**Selecting from films with (11-20) faces that contain phosphorus by their ionisation energies**

This section searches 13 films with (11-20) faces that contain phosphorus for one with an ionisation energy of 5.181 eV, to within 0.030 eV. Candidates are calculated one at a time with LDA in CP2K. Earlier calculations provide the mean nearest-neighbour distance of each candidate, and the table below summarises them.

```
candidate             crystal structure                     film  mean nearest-neighbour distance (Å)
Ga2AsP(11-20)                       R3m                    3.9 Å                                2.307
ZnAlPS(11-20)                         –   13 Å, P at the surface                                2.294
Ga2SbP(11-20)                      P3m1                    6.1 Å                                2.392
AlGaSbP(11-20)                      R3m                    8.2 Å                                2.406
Al2PN(11-20)                       P3m1                    3.5 Å                                1.891
GaTlAsP(11-20)                      R3m                    4.1 Å                                2.385
In2AsP(11-20)                      P3m1                    8.4 Å                                2.527
Zn7Al7P5S7N2(11-20)                   –   13 Å, N at the surface                                2.177
AlGaPN(11-20)                       R3m                    5.3 Å                                1.961
Zn7Al7As2P5S7(11-20)                  –  13 Å, As at the surface                                2.299
Zn7Al7Sb2P5S7(11-20)                  –  13 Å, Sb at the surface                                2.305
GaInSbP(11-20)                     P3m1                    6.3 Å                                2.471
GaInP2(11-20)                       R3m                    7.9 Å                                2.303
```

The choice was guided by a trend seen in earlier results for films with (11-20) faces that contain phosphorus, namely that a larger mean nearest-neighbour distance mostly comes with a lower ionisation energy.

The search begins with Al2PN(11-20), for which the calculation gives 5.862 eV. The value exceeds the target, and the search therefore moves to a larger mean nearest-neighbour distance. For Ga2AsP(11-20), with a mean nearest-neighbour distance of 2.307 Å, the result is 5.470 eV. Since the result lies above the target, the next candidate should have a larger mean nearest-neighbour distance. This is GaInSbP(11-20), with 2.471 Å, and its calculation gives 5.049 eV. By a linear estimate from the last two runs, the target lies at a mean nearest-neighbour distance of about 2.420 Å. The calculation for the nearest remaining candidate, AlGaSbP(11-20) with 2.406 Å, gives 5.152 eV. Since this lies within the tolerance, the crystal in question is the one sought, and the search stops after four runs.